# Finding the share of Co replaced by Ni that gives LiCo2Ge (Heusler) the wanted maximum zone-centre vibration frequency

Here's a search for the share of Co replaced by Ni at which LiCo2Ge (Heusler) has a maximum zone-centre vibration frequency of 476.8 cm⁻¹ (tolerance 2.0 cm⁻¹). All runs are PBEsol, done in the unnamed plane-wave code. Only 0, 33.3, 50, 83.3 and 100 % are available as settings for the runs, so intermediate values can't be checked directly.

The first setting tried is 83.3 %, which gives 487.1 cm⁻¹. That's too high, and from one run there's no telling which way to go, so the second run is at 100 %. It gives 475.6 cm⁻¹. Good enough, as it's inside the tolerance, and the search ends there.